For CoB (Cmcm), at which strain along [100] under uniaxial stress does the density come to 7.830 g/cm³ within 0.005 g/cm³? This is settled by LDA calculations in VASP. The set-up allows -1.2, 0, +1.2 and +2.4 % only, so any answer has to come from one of these.

Starting at 0 %, the result is 7.799 g/cm³.
-1.2 % was chosen next because stretching a crystal usually lowers its density and the last value was too low. It comes out at 7.830 g/cm³.
That is within the tolerance of the target, so the search stops here after two runs.